Among 9 crystals that contain niobium, the task is to find one with a transverse speed of sound of 4.045 km/s, within 0.080 km/s. Candidates were run with PET-MAD-S 1.6 in UPET, one by one.

The table below gives the mean atomic mass of each candidate, which is known beforehand.

| candidate | mean atomic mass (u) |
|---|---|
| TaNb7 (I4/mmm) | 103.91 |
| TiNbAl5Cu (P4/mmm) | 42.40 |
| Ta2Nb2PN3 (C2) | 77.59 |
| NbAl10W (P312) | 45.55 |
| HfNbVN3 (I4mm) | 60.73 |
| TiNbCN (P-6m2) | 41.70 |
| NbW (CsCl type) | 138.37 |
| Nb2F (Fmmm) | 68.27 |
| NbMo4 (Fmmm) | 95.34 |

For crystals that contain niobium, previous calculations suggest a simple rule: where the mean atomic mass is higher, the transverse speed of sound is mostly lower. The next candidate is picked accordingly.

A first calculation for NbAl10W yields a transverse speed of sound of 3.693 km/s. Below the target, so the search turns to a lower mean atomic mass. For TiNbCN, with a mean atomic mass of 41.70 u, the result is 4.049 km/s. The search is finished: this is the crystal that was sought, found after two runs.